## The density of states near the Fermi level of crystals that contain zinc and how to select by it

Using PBE+D3(BJ) calculations in the unnamed code, one crystal at a time, we look among 8 crystals that contain zinc for a density of states near the Fermi level of 0.27 states/eV per atom, within 0.01 states/eV per atom. We start from what earlier calculations have already established, namely the volume per atom of each candidate, given in the table that follows.

| candidate | volume per atom (Å³) |
|---|---|
| ZnCu2SnO4 (P4mm) | 14.10 |
| ZnSiN2 (P-6m2) | 11.51 |
| ZnPtSb3 (I4mm) | 21.35 |
| ZnSiCS (R3m) | 15.41 |
| Zn2BiBr (R3m) | 30.45 |
| ZnCu3O4 (I4mm) | 11.81 |
| ZnSnN2 (P-6m2) | 14.89 |
| Zn2SbBr (R3m) | 28.64 |

For crystals that contain zinc, earlier results indicate that volume per atom and density of states near the Fermi level mostly run against each other. A larger volume per atom tends to mean a smaller value of density of states near the Fermi level, and we let this steer the search.

The search opens with ZnCu2SnO4, whose density of states near the Fermi level is 0.30 states/eV per atom. We are above the target and therefore move to a larger volume per atom. For ZnSiCS, at 15.41 Å³, we find 0.22 states/eV per atom. A linear estimate from the last two points places the target at a volume per atom of roughly 14.59 Å³. We therefore take ZnSnN2 (14.89 Å³), the nearest of those left, and obtain 0.27 states/eV per atom. We have therefore found the crystal we were looking for, after three runs in total.